In this exercise we look for the pressure at which Ta2O5 (I4/mmm) has a lattice parameter c of 7.949 Å, within 0.080 Å. The calculations are done with PBEsol in Quantum ESPRESSO. In this exercise the calculations can be carried out only at the settings 0, 5, 10 and 20 GPa, so the answer must be chosen from among these values.

A first calculation at 5 GPa yields 9.357 Å. So far the value is too high. Since pressure usually shortens the lattice parameters, the next setting should lie on the side that corrects this, and we therefore try 10 GPa, which gives 9.097 Å.

The last step went the right way but not far enough, so we continue further to 20 GPa. This gives 7.983 Å. This is within the tolerance of the target, so the search ends here.

For reference, every run from this exercise is collected in the following table in the order it was carried out.

| pressure (GPa) | c (Å) |
|---|---|
| 5 | 9.357 |
| 10 | 9.097 |
| 20 | 7.983 |